## Identifying a candidate with the required band gap among crystals of space group P2

Among 12 crystals of space group P2, one is sought whose band gap equals 4.3 eV to within 0.1 eV. Calculations with PBEsol in VASP are made for a single candidate at a time.

The mean nearest-neighbour distance of each candidate is known from earlier calculations and is listed below.

| candidate | mean nearest-neighbour distance (Å) |
|---|---|
| HfTiTaSi6 | 2.5766 |
| KNa5Sb2O8 | 2.1374 |
| HfTi2SnO8 | 1.9465 |
| ZrHfMoSi6 | 2.5766 |
| Ti2Al5Ni | 2.6684 |
| SiGeCO6 | 1.4954 |
| HfSn3O8 | 2.0372 |
| GaCuW2O8 | 1.8908 |
| TiSn3O8 | 1.9873 |
| ZrSn3O8 | 2.0411 |
| ZrHfTiSiO8 | 1.8787 |
| PdPtTe2Se2 | 2.5765 |

Previous results show a tendency, within crystals of space group P2, for a larger mean nearest-neighbour distance to go with a smaller band gap. This informs the order in which candidates are examined. Starting with ZrHfTiSiO8 gives a band gap of 2.7 eV. The result lies below the target. The next choice, SiGeCO6, has a smaller mean nearest-neighbour distance of 1.4954 Å and gives 4.4 eV. This meets the target of 4.3 eV to within tolerance, and the search among the crystals ends.